We sought, among 10 crystals that contain tantalum, a crystal with a minimum optical phonon frequency of 118.4 cm⁻¹ to within 3.0 cm⁻¹. Candidates were calculated one after another with AM05 using VASP. For all candidates, the mean atomic mass is known in advance, as listed below.

```
candidate,mean atomic mass (u)
TiTaMo2 (P4mm),105.18
TaNbRu2 (P4/mmm),119.00
TiTaRu2 (P4/mmm),107.74
TiTaAlW (F-43m),109.91
HfTa (P4/mmm),179.72
TiTaW2 (P4mm),149.12
TaNi2Si2 (I4/mmm),70.90
TaNb (P4/mmm),136.93
ScTa (P4/mmm),112.95
TiTaNb2 (P4mm),103.66
```

The choice of candidates was guided by earlier results for crystals that contain tantalum, in which a higher mean atomic mass mostly goes with a lower minimum optical phonon frequency.

The first candidate, TiTaMo2, gives a minimum optical phonon frequency of 124.6 cm⁻¹.

With the value above the target, the search moved to TiTaAlW, a crystal with a higher mean atomic mass (109.91 u), which gives 138.9 cm⁻¹.

The result for TiTaAlW runs counter to the rule of thumb, and the mean atomic mass therefore cannot be the only consideration. Since the result is too high, TaNb, whose mean atomic mass is higher at 136.93 u, was calculated next, giving 120.4 cm⁻¹.

The result lies within the tolerance, and this crystal is therefore the one sought.